### Band gap across crystals that contain oxygen

Target: a band gap of 6.492 eV, within 0.200 eV. The candidates are 16 crystals that contain oxygen. We run r2SCAN+D3(BJ) calculations in VASP, one crystal after another. The geometries come from an earlier relaxation with PBEsol.

For all candidates, the mean atomic mass is known in advance:

```
candidate         structure  mean atomic mass (u)
AlGa2InO6                Cm                    38
MgZnCdO3                 Cm                    42
Si2CO6                 C222                    18
GaInCdO4                R3m                    52
Ag2O                  Pn-3m                    77
CO2                   P2_13                    15
SrCaO2                 Pnma                    40
SiGeO4                 P2_1                    27
KInH2O2                  C2                    31
Li2O                  Pn-3m                    10
LaAlO3     cubic perovskite                    43
InCuO2             P6_3/mmc                    53
CsLiH2O2                 Pm                    29
In2O                  Pn-3m                    82
SiO2                     Cc                    20
LiAgH2O2               Pma2                    25
```

In earlier results for crystals that contain oxygen, candidates whose mean atomic mass is higher mostly have a band gap that is smaller. We rely on this when choosing.

Candidate 1 is In2O. It gives 0.000 eV. Below target. The next choice is Si2CO6, with a lower mean atomic mass of 18 u. Its result is 6.589 eV. This is the crystal the search was after. It took two runs to find it.